### Screening crystals that contain molybdenum for a target Fermi velocity

Which of 13 crystals that contain molybdenum has a Fermi velocity of 3.81 ×10⁵ m/s, within 0.20 ×10⁵ m/s? We calculate the Fermi velocity for one candidate at a time with PBEsol in VASP. The structures used here come from an earlier relaxation with PBE. Candidates and their known mean atomic mass:

| candidate | mean atomic mass (u) |
|---|---|
| VMoN2 (Pmm2) | 43.7 |
| WMoN2 (Imm2) | 77.0 |
| Co2NiMo (Pmm2) | 68.1 |
| TiMo2 (Fmmm) | 79.9 |
| WMo (Imma) | 139.9 |
| ZrMoN2 (P-6m2) | 53.8 |
| NbMo (CsCl type) | 94.4 |
| MoGe2 (I4/mmm) | 80.4 |
| WMo (CsCl type) | 139.9 |
| TaWMo2 (Heusler) | 139.2 |
| VMoSi2 (Cmmm) | 50.8 |
| MoN (WC type) | 55.0 |
| CoMoSi (half-Heusler) | 61.0 |

For crystals that contain molybdenum, earlier results link the two properties. Those with a higher mean atomic mass mostly have a higher Fermi velocity. The next candidate is chosen on this basis.

First candidate: WMo (CsCl type). Result: 5.75 ×10⁵ m/s. Too high. We pick a candidate with a lower mean atomic mass, NbMo (94.4 u). The result is 8.29 ×10⁵ m/s. The result for NbMo moved away from the target, against the rule of thumb. So mean atomic mass is not all that counts. The search goes on. Since the value is above the target, we try VMoN2, with a lower mean atomic mass of 43.7 u. This gives 3.79 ×10⁵ m/s. With 3.79 ×10⁵ m/s, VMoN2 meets the target of 3.81 ×10⁵ m/s. The search used three runs.